## Which share of Pb replaced by Ba gives Pb2SO5 (C2/m) the formation energy I want

The question here is which share of Pb replaced by Ba gives Pb2SO5 (C2/m) a formation energy of -2.26 eV/atom, within 0.04 eV/atom. I calculated it with PBE in VASP 6.6.1. I have 0, 25, 50, 75 and 100 % to choose from when setting up runs, and nothing in between.

I began with 75 % and got -2.15 eV/atom.

The result is too high. I made a second run at 25 % to find the direction, and it gives -1.67 eV/atom.

Wrong direction. Next is 100 %, on the other side, giving -2.34 eV/atom.

I stopped here without a setting that works. The neighbours 75 % and 100 % give results on either side of -2.26 eV/atom, and neither falls within the tolerance. 100 % comes closest with -2.34 eV/atom. Interpolating linearly between them gives about 89 %.